### Selecting a crystal from crystals that contain aluminium by its formation energy

Which of 10 crystals that contain aluminium has a formation energy of -1.1295 eV/atom, within 0.0400 eV/atom? The formation energy is calculated for one candidate at a time with PBEsol in VASP. For each candidate, the volume per atom is already known from previous calculations and is listed below.

| candidate | volume per atom (Å³) |
|---|---|
| Al2CuIr (P4mm) | 13.66 |
| Al2GaSb3 (P3m1) | 29.08 |
| AlCu3 (Pmmn) | 11.98 |
| Zn2Al3InSe8 (C2) | 24.25 |
| Al3CuPtIr (P4mm) | 13.54 |
| YScAl2O6 (Fm-3m) | 9.69 |
| Al2RhIr (P4/mmm) | 13.26 |
| Al4GaAs4P (R3m) | 22.36 |
| Al2Ga5As6P (R3m) | 22.39 |
| AlNO4 (P2_1) | 11.10 |

For crystals that contain aluminium, earlier results indicate that the formation energy is mostly higher where the volume per atom is larger. The search uses this to decide which candidate to try.

The first crystal to be calculated is AlCu3, and the result is -0.2046 eV/atom.

The result is above the target. The search therefore moves to a crystal with a smaller volume per atom, YScAl2O6 (9.69 Å³), which gives -3.1620 eV/atom.

The last two results, joined by a straight line, meet the target at a volume per atom of about 11.26 Å³. Of the remaining crystals, AlNO4 (11.10 Å³) is closest. It gives -1.1132 eV/atom.

With this result inside the tolerance, the crystal is identified, and the workflow stops after three runs.